The aim is to find the share of In replaced by Y at which the lattice parameter b of In2O3 (Pbcn) reaches 5.573 Å, within 0.010 Å. This is determined by calculations with MACE-MPA-0 in MACE 0.3.16. Calculations are available only at the following settings: 0, 25, 62.5, 75 and 100 %.

Run 1 is made at 25 % and gives 5.625 Å. The value is too high. One run does not indicate the direction, so a second run follows at 0 %, giving 5.577 Å. This lies within the tolerance of the target value, and the search ends here.